### Searching crystals that contain silicon for a given formation energy

I look for a formation energy of −0.262 eV/atom, within 0.050 eV/atom, among 14 crystals that contain silicon. The calculations are done with PBEsol in VASP 6.6.1, one crystal at a time. From earlier calculations I already know the volume per atom of each candidate:

| candidate | structure | volume per atom (Å³) |
|---|---|---|
| Ba2Si3Ge | Imm2 | 25.45 |
| Li4La4Si5Ge | Cm | 20.42 |
| Co6Pd2Si7Ge | Pm | 12.32 |
| CaCoNiSi2 | I-4m2 | 14.69 |
| Zr8SiCN6 | C2/m | 12.79 |
| TaW2MoSi6Ge2 | I4mm | 13.98 |
| Si3Sn2C | P3m1 | 20.91 |
| CoIr3Si4 | Pm | 13.34 |
| Hf3Si3As8 | C2 | 21.47 |
| Fe3PtSiS2 | R-3m | 13.57 |
| SiGe3C | R3m | 17.76 |
| Zr2RuSi | P6_3/mmc | 18.36 |
| VNi2Pd3Si2Ge | Pm | 13.25 |
| ZrSi4Ge5 | I-4m2 | 22.55 |

Within crystals that contain silicon, earlier results point to a trend: the volume per atom and the formation energy mostly increase together. I choose the next candidate with this in mind.

For Co6Pd2Si7Ge, the first candidate, I find −0.579 eV/atom. Too low, then. I move to CaCoNiSi2, whose volume per atom is larger at 14.69 Å³, and get −0.667 eV/atom. Contrary to what the rule of thumb suggests, CaCoNiSi2 is further from the target than before. The volume per atom alone does not settle the matter, so I go on. Since the value lies below the target, I choose a crystal with a larger volume per atom. This is Zr2RuSi (18.36 Å³), which gives −0.274 eV/atom. The result lies within the tolerance of the target, which makes this the crystal I wanted.